**Search among crystals that contain oxygen for a specified bulk modulus**

The question addressed here is which of 9 crystals that contain oxygen reaches a bulk modulus of 82.3 GPa, with a tolerance of 3.0 GPa. It is answered by calculating the bulk modulus with HSE06+D3(BJ) in the unnamed plane-wave code, candidate by candidate. The following table lists the volume per atom of the candidates, taken from previous calculations.

| candidate | volume per atom (Å³) |
|---|---|
| SeCO (R3m) | 23.28 |
| Nb2O5 (C2/m) | 13.67 |
| CSO (R3m) | 21.59 |
| TeCO (R3m) | 26.51 |
| V2O5 (P-1) | 12.79 |
| PH13C16O2 (P-1) | 9.55 |
| PH2C8OF3 (P-1) | 12.13 |
| AlGa2InO6 (Cm) | 10.80 |
| NiO2 (P6_3mc) | 9.67 |

Among crystals that contain oxygen, earlier results indicate that a larger volume per atom mostly goes with a lower bulk modulus. The choice of candidates follows this trend.

Calculated first, V2O5 gives a bulk modulus of 67.8 GPa.

Too low. The search turns to AlGa2InO6, whose volume per atom of 10.80 Å³ is smaller, and finds 83.2 GPa.

With this result inside the tolerance, the crystal sought has been found after two runs.